Which of the crystals of three elements has the wanted density

Among 13 crystals of three elements, we looked for one with a density of 3.1 g/cm³, allowing 0.3 g/cm³, and evaluated the candidates one by one with PBE in VASP 6.6.1.

The mean atomic mass, already known for every candidate, is listed below.

```
candidate         mean atomic mass (u)
Bi3Te2S (P4mm)                  152.37
Hf2NbI (P4/mmm)                 144.20
PbBiH3 (P6mm)                    83.84
Ge2Sb2S (P-3m1)                  84.17
Na3CoMo (Pm-3m)                  44.77
TaHO2 (P-6m2)                    53.49
SnSiO4 (Cmmm)                    35.13
Al4B3P (P3m1)                    21.42
MgCdSe (Cmmm)                    71.90
Zr6InPb2 (P-62m)                119.62
Al2Ga3As5 (C2)                   63.77
HfNb3F (Pm-3m)                   95.24
ScB2Sb3 (Immm)                   71.98
```

In earlier results for crystals of three elements, the density was mostly higher where the mean atomic mass was higher. The search uses this as a guide. Starting with Zr6InPb2, we obtain 8.3 g/cm³. Since the result is too high, we chose SnSiO4, whose mean atomic mass is lower at 35.13 u, and obtained 5.7 g/cm³. Too high, so a lower mean atomic mass was needed next. Al4B3P, with a mean atomic mass of 21.42 u, yields 2.9 g/cm³. With this the target of 3.1 g/cm³ is met within the tolerance, and this crystal is the answer.